Which of 11 crystals that contain germanium has a density of 2.06 g/cm³, within 0.20 g/cm³? To answer this, the density is calculated for one candidate at a time with PBE in VASP 6.6.1. For all candidates, the mean atomic mass is known already, as listed here.

| candidate | mean atomic mass (u) |
|---|---|
| GeSn3Te4 (P4/mmm) | 117.4 |
| HfGe (CsCl type) | 125.6 |
| GeSe5 (P4) | 77.9 |
| SiGe3 (I4/mmm) | 61.5 |
| GeSn3Se4 (Cmmm) | 93.1 |
| SiGe5 (Imm2) | 65.2 |
| GeSn5 (P-3m1) | 111.0 |
| Hf2Ti2Ge3 (R-3m) | 95.8 |
| NiGe (P4/mmm) | 65.7 |
| GeCl2 (P6mm) | 47.8 |
| SiGe (R-3m) | 50.4 |

For crystals that contain germanium, earlier results indicate that the density is mostly higher where the mean atomic mass is higher. This trend guides the choice.

First in line is GeSn3Se4. Its calculated density is 5.82 g/cm³. This is too high, so a crystal with a lower mean atomic mass comes next: SiGe, whose mean atomic mass is 50.4 u. It gives 3.80 g/cm³. A lower mean atomic mass is needed after this high result, and GeCl2, at 47.8 u, is calculated next, giving 2.12 g/cm³. That crystal meets the target of 2.06 g/cm³, and the search stops here.